# Finding the right biaxial strain in the (0001) plane for a chosen density in LaGaO3 (R-3c)

At which biaxial strain in the (0001) plane does the density of LaGaO3 (R-3c) reach 7.102 g/cm³, give or take 0.020 g/cm³? Calculations with PET-OMAD-S+D3(BJ) in UPET can answer that. Results can be obtained for -1.2, 0, +1.2 and +2.4 % and nothing in between.

A first calculation at -1.2 % yields 7.433 g/cm³. The value so far is too high. Since stretching a crystal usually lowers its density, the next setting to try is +1.2 %, which gives 7.187 g/cm³. A straight line through the last two runs reaches the target at about +2.0 %. The nearest available setting is +2.4 %, which gives 7.102 g/cm³. So +2.4 % is the answer, giving 7.102 g/cm³ against a target of 7.102 g/cm³. It took three runs in all.